The question is at which shear strain between [100] and [010] the mean nearest-neighbour distance of MnFeNiPt (Pmmm) reaches 2.51 Å, within 0.01 Å, and LDA calculations in VASP are used to find it. Keep in mind that the available settings are limited to 0, +2.25, +4.5 and +6.75 %.

The search begins at 0 %, which gives 2.54 Å. The first run used the setting at the very end of the range, and its result was too high, so the search continued with the settings on the only side left, beginning with +4.5 %. It gave 2.48 Å. A linear estimate from the last two results points to roughly +2.3 %. Running at +2.25 %, the nearest setting to that, gives 2.51 Å. The result is within the tolerance, which ends the search after three runs.